### Finding the share of Se replaced by S that gives GaSb3Te2Se4 (Cm) a chosen density

For GaSb3Te2Se4 (Cm), the density depends on the share of Se replaced by S. The search seeks a density of 5.583 g/cm³, within 0.040 g/cm³. The calculations use VASP with r2SCAN+D3(BJ). The possible settings are 0, 25, 50, 75 and 100 %. Values between them were not calculated.

At 100 %, the first result is 5.209 g/cm³. A result that is too low at an extreme setting leaves settings on one side only. The search therefore continued with 75 %. This run gave 5.372 g/cm³. By a linear estimate, the target lies at about 43 %. The run is made at 50 %, the nearest possible setting. It yields 5.558 g/cm³. The result lies within the tolerance. No further runs were needed.